The aim is to find which of 12 crystals that contain silver has an effective hole mass of 0.459 mₑ, to within 0.050 mₑ. The effective hole mass is calculated for one candidate at a time with r2SCAN in GPAW.

The candidates and their band gap, as obtained in earlier calculations, are tabulated below.

```
candidate,band gap (eV)
YAg3Br6 (Fm-3m),0.63
LiAgGeS3 (P2_1),2.03
Na2AgI3 (P-3m1),3.13
AlAgTe2 (I-42d),1.69
In2Ag2Te3S (C2),0.57
CsK3Ti2Ag4Te8 (Amm2),1.07
K2TiAg2Te4 (P4_2/mcm),1.03
AgBr (rock salt),1.25
SrAgSF (P4/nmm),1.67
Cs2TaAgS4 (Fddd),2.87
CsAgO (Cmcm),1.64
CdAg2HgAs2S6 (P1),1.67
```

Previous results show a tendency, within crystals that contain silver, for a larger band gap to go with a larger effective hole mass. This informs the order in which candidates are examined.

A first calculation, for In2Ag2Te3S, returns 0.183 mₑ.

This is too low, so a crystal with a larger band gap comes next: K2TiAg2Te4, whose band gap is 1.03 eV. It gives 0.439 mₑ.

With this the search is complete after two runs: this is the crystal required.